Calculations with PBEsol in the unnamed plane-wave code are used to search 9 crystals of space group P6_3/mmc that contain cobalt for one with a formation energy of -0.26 eV/atom, within 0.02 eV/atom. Only one candidate is calculated at a time. For each candidate, the mean nearest-neighbour distance has been calculated previously. These values are collected in the table.

| candidate | mean nearest-neighbour distance (Å) |
|---|---|
| Co2Si | 2.2855 |
| In3Co | 2.5659 |
| TiCo2 | 2.4358 |
| MgCo2 | 2.4842 |
| MnCoGe | 2.3843 |
| Al3Co | 2.4124 |
| TaCo2 | 2.4721 |
| ThCoAu | 2.7047 |
| NbCo2 | 2.4760 |

The selection is guided by earlier results for crystals of space group P6_3/mmc that contain cobalt, in which a larger mean nearest-neighbour distance mostly accompanies a higher formation energy.

The search is begun with TiCo2, for which -0.35 eV/atom is obtained.

The value lies below the target. A candidate with a larger mean nearest-neighbour distance is therefore needed, and MgCo2, with 2.4842 Å, is calculated, giving 0.00 eV/atom.

A straight line through the last two results puts the target at a mean nearest-neighbour distance of about 2.4482 Å. Of the remaining candidates, TaCo2 comes nearest (2.4721 Å), and it gives -0.26 eV/atom.

This crystal is therefore the one sought, and the search is ended.